Finding the biaxial strain in the (110) plane that gives GaAs (zinc blende) the wanted mean nearest-neighbour distance

The aim here is to find the biaxial strain in the (110) plane at which GaAs (zinc blende) has a mean nearest-neighbour distance of 2.5091 Å, within 0.0010 Å. The calculations use GFN1-xTB in tblite 0.8.0. Runs exist for -1, 0, +1 and +2 % and for no other settings.

The first run, at 0 %, gives 2.5011 Å. The value so far is too low. Since stretching a crystal usually moves its atoms apart, the next setting to try is +2 %, which gives 2.5094 Å. This is close enough to the target of 2.5091 Å, and the search ends after two runs.